### Selection of crystals of space group Pmn2_1 by longitudinal speed of sound

Which of 10 crystals of space group Pmn2_1 has a longitudinal speed of sound of 6.091 km/s, within 0.030 km/s? The longitudinal speed of sound is calculated for one candidate at a time with MACE-MPA-0 in MACE.

Known values of mean atomic mass for the candidates are as follows.

| candidate | mean atomic mass (u) |
|---|---|
| PdPtSi2 | 89 |
| PdIrSi2 | 89 |
| PtIrSi2 | 111 |
| CoPtSi2 | 78 |
| VFeAs2 | 64 |
| Li3SbO4 | 26 |
| NiIrSi2 | 77 |
| ZrHfN | 95 |
| In2TeSe | 109 |
| VWO5 | 45 |

Earlier results for crystals of space group Pmn2_1 show that those with a higher mean atomic mass mostly have a lower longitudinal speed of sound, which guides the choice of candidates.

CoPtSi2 is taken first and gives 5.669 km/s. To raise the result, VFeAs2, with a lower mean atomic mass of 64 u, is calculated next: 5.427 km/s. The value for VFeAs2 runs against the expected trend, and mean atomic mass alone does not determine the outcome. To raise the result, VWO5, with a lower mean atomic mass of 45 u, is calculated next: 6.088 km/s. The search ends here, as this crystal fulfils the requirement.